## SiGe (P6_3mc): adjusting biaxial strain in the (10-10) plane to reach a chosen mean nearest-neighbour distance

At which biaxial strain in the (10-10) plane does SiGe (P6_3mc) have a mean nearest-neighbour distance of 2.4030 Å, within 0.0006 Å? We answer this question with HSE06 calculations in the unnamed code. We can only run the calculations at -0.5, 0, +0.5 and +1 %.

At 0 %, our first run yields 2.4001 Å.

So far the result is too low. We know that stretching a crystal usually moves its atoms apart. This points to +0.5 %, which yields 2.4028 Å.

Since the value is within the tolerance, the search ends.